The question is at which pressure the lattice parameter a of NbV2WSi8 (Pmmm) reaches 3.184 Å, within 0.002 Å. Calculations with PBE in VASP answer it. Calculations can be performed at 0, 2, 4 and 8 GPa and at no other setting.

The first setting is 0 GPa. It yields 3.196 Å. Status: the value is too high. Known relation: pressure usually shortens the lattice parameters. Next setting: 4 GPa. Result: 3.172 Å. Drawing a straight line through the last two runs puts the target at about 2.0 GPa. The run is made at 2 GPa, as close as possible. It gives 3.184 Å. The tolerance is met. The search concludes with three runs in total.